The following question is considered: which of 12 crystals that contain sodium has a band gap of 3.11 eV, within 0.10 eV? The band gap is obtained with PBEsol in FLEUR MaX-R8.1, one candidate after another. Relaxation of the crystal structures had been carried out with r2SCAN before the present calculations were made.

For all candidates the mean atomic mass is known in advance. The values are given in the following table.

```
candidate	mean atomic mass (u)
NaCoO2 (R-3m)	28
Na2HgO2 (I4/mmm)	56
Ba3NaN (P6_3/mmc)	90
NaPbSb (P4/nmm)	117
NaSb2 (cubic Laves)	89
NaMgP (P4/nmm)	26
NaBiS2 (R-3m)	74
NaLaZr2O6 (P4/mmm)	44
NaLaPb2O6 (P4/mmm)	67
NaH (rock salt)	12
Na2TeBr6 (Fm-3m)	73
Cs2NaAlF6 (Fm-3m)	43
```

For crystals that contain sodium, a higher mean atomic mass has mostly been found to go with a smaller band gap in earlier results, and the choice of the next candidate is guided accordingly.

A value of 1.38 eV results for NaBiS2, the first candidate.

Since the value falls short of the target, a candidate with a lower mean atomic mass is chosen, namely NaLaZr2O6 (44 u). The calculation yields 3.11 eV.

Since this value lies within the tolerance, the crystal is identified as the one that was sought, two runs having been made in all.